Finding the biaxial strain in the (0001) plane that gives MoSeS (P-3m1) a chosen volume per atom

At which biaxial strain in the (0001) plane does the volume per atom of MoSeS (P-3m1) reach 17.14 Å³, to within 0.07 Å³? We answer this with PBE+D3(BJ) calculations in VASP. Only the settings -4.5, -3, -1.5 and 0 % are available for runs.

At 0 %, the first result is 18.48 Å³. Because stretching a crystal usually gives it more volume, a value that is too high calls for -3 % next. This run gives 17.59 Å³. A straight line through the two latest results hits the target at about -4.5 %. The closest setting is -4.5 %, with a result of 17.16 Å³. This is within the tolerance, so the search ends here.